For MnAl6 (Cmcm), the aim is to find the biaxial strain in the (001) plane at which the volume per atom comes to 15.272 Å³ within 0.020 Å³. Calculations with PET-OMAD-S, carried out in UPET, settle the matter. At our disposal are runs at the settings 0, +0.75, +1.5 and +2.25 % and at no others, and it is within this set that the answer has to be found.

At 0 %, the starting point, the result is 14.987 Å³. It is known that stretching a crystal usually gives it more volume. With the current value too low, this fixes the side on which the search must continue, and the run with +1.5 % returned 15.277 Å³. The result falls within the tolerance of the target, and the search is complete after two runs.